Matching a target Fermi velocity among crystals that contain copper

Calculations with PW91 in SIESTA 5.4.2 were made for one candidate after another, to find among 11 crystals that contain copper one with a Fermi velocity of 7.53 ×10⁵ m/s within 0.20 ×10⁵ m/s. The following table gives the mean nearest-neighbour distance of the candidates, as found in earlier calculations.

| candidate | structure | mean nearest-neighbour distance (Å) |
|---|---|---|
| Cu2PtW | P4/mmm | 2.66 |
| CuPd | CsCl type | 2.61 |
| AlCuO2 | R3m | 1.84 |
| Al2CuRh | C2/m | 2.59 |
| CrFeNiCu | P4mm | 2.47 |
| TiCu | P4/nmm | 2.60 |
| CoCu | WC type | 2.49 |
| InCuPd2 | P-6m2 | 2.62 |
| MgCuO2 | R-3m | 2.13 |
| NiCu2 | I4/mmm | 2.51 |
| CuPt | R-3m | 2.68 |

Earlier results for crystals that contain copper had shown that those with a larger mean nearest-neighbour distance mostly had a higher Fermi velocity. This guided the choice of candidates. InCuPd2 was calculated first and gave 5.53 ×10⁵ m/s. A result that low called for a larger mean nearest-neighbour distance. The next candidate, CuPt, with a mean nearest-neighbour distance of 2.68 Å, gave 7.59 ×10⁵ m/s. This crystal met the tolerance, and the search stopped after two runs.